Biaxial strain in its plane as a control on the minimum direct gap of HfTiS6 (single layer)

We ask at which biaxial strain in its plane the minimum direct gap of HfTiS6 (single layer) reaches 0.568 eV, within 0.010 eV, and answer with PBEsol calculations in VASP. Runs are available at -2, -1, 0, +1 and +2 % and at no other setting.

Our first run uses 0 % and returns 0.529 eV.

The result is too low. One point does not fix the direction, so we test +2 %, which yields 0.591 eV.

Drawing a straight line through the last two results places the target near +1.3 %. We take +1 %, the nearest setting we can use, and obtain 0.561 eV.

The result lies within the tolerance, which ends the search after three runs.